This search concerns MoSe2 (R3m). We want its transverse strain to come to −0.11 %, within 0.01 %, by choosing the strain along [0001] under uniaxial stress. Each setting is calculated with r2SCAN+D3(BJ) in VASP. The calculations can be done only at -2, -1, +1 and +2 %.

We begin with −2 %. This gives 0.15 %. The result so far is too high. We know that a crystal that is stretched in one direction usually shrinks across it. So the next run uses +1 %. It gives −0.06 %.

By a straight line through the last two points, the target lies at about +1.7 %. We run at +2 %, the nearest setting. This gives −0.11 %. This result matches −0.11 % within the tolerance. So the search is complete.